## Determination of the share of Ag replaced by Na that yields a target longitudinal speed of sound in AgBr (rock salt)

This section determines the share of Ag replaced by Na at which the longitudinal speed of sound of AgBr (rock salt) equals 3.11 km/s to within 0.02 km/s, using PBEsol calculations in VASP. Only the settings 0, 50, 75 and 100 % are accessible to the calculations.

The first run, at 50 %, gives 3.21 km/s.

This exceeds the target. To establish which way the value changes, a second run is made at 0 %, with the result 3.12 km/s. This value meets the target of 3.11 km/s within the tolerance, and no further run is needed.